Selection of a crystal from crystals of three elements by its effective hole mass

Among 8 crystals of three elements, one with an effective hole mass of 0.534 mₑ (within 0.020 mₑ) is sought. Candidates are calculated one after the other with PBEsol in FLEUR MaX-R8.1. Geometries were taken from a previous relaxation with PBE+D3(BJ).

From earlier calculations, band gap is available for every candidate and is given in the table below.

| candidate | band gap (eV) |
|---|---|
| InSbS3 (C2/m) | 0.9 |
| WMoO4 (P-6m2) | 0.4 |
| SnPbP2 (R3m) | 0.4 |
| Zr2SeS3 (P3m1) | 0.3 |
| ZnSnO2 (I4mm) | 1.1 |
| InAgI4 (P2/m) | 0.5 |
| ZnSnO2 (P4/nmm) | 1.3 |
| Sc2Zn2S5 (P-3m1) | 1.1 |

Previous results on crystals of three elements were used as a guide. For these, a larger band gap has mostly been accompanied by a larger effective hole mass. A first calculation for InSbS3 yields 0.695 mₑ. Too high a value is obtained, so the search moves to a smaller band gap. InAgI4, at 0.5 eV, gives 0.808 mₑ. The rule of thumb fails for InAgI4, whose result is further from the target. This shows that band gap is not the whole story, and the search continues. As the result is above the target, Zr2SeS3 was chosen next for its smaller band gap (0.3 eV). This gives 0.284 mₑ. As the result is below the target, WMoO4 was chosen next for its larger band gap (0.4 eV). This gives 0.530 mₑ. This crystal is thus the one that was sought, found after four runs.